Target: uniaxial stress of CdTe (zinc blende) equal to 1.0 GPa ± 0.1 GPa, varying the strain along [001] under uniaxial stress. Method: Stillinger-Weber, run in LAMMPS. Calculations are available only at the following settings: -3, -1.5, +1.5 and +3 %.

Starting at -1.5 %, the result is -0.5 GPa. Present result: too low. Relevant relation: more stretching needs more tensile stress. Next setting: +1.5 %. Result at +1.5 %: 0.5 GPa.

A straight line through the two most recent runs puts the target at roughly +3.0 %. The next run uses +3 %, the closest possible setting, and yields 1.0 GPa. With this result the target of 1.0 GPa is reached within the tolerance, and the search stops.